Which strain along [100] under uniaxial stress brings the volume per atom of GaAlAs2 (P-4m2) to 23.05 Å³, within 0.03 Å³? Calculations with GFN1-xTB in tblite can answer this. Calculations can only be run at the following settings: -3, -1.5, 0, +1.5 and +3 %.

At 0 %, the calculation gives 22.80 Å³. Because stretching a crystal usually gives it more volume, and the current value is too low, the appropriate next step is +1.5 %. The run there gives 22.94 Å³. A straight line through the last two runs reaches the target at about +2.7 %. The nearest available setting is +3 %, which gave 23.07 Å³. This lies within the tolerance, so the search ends here.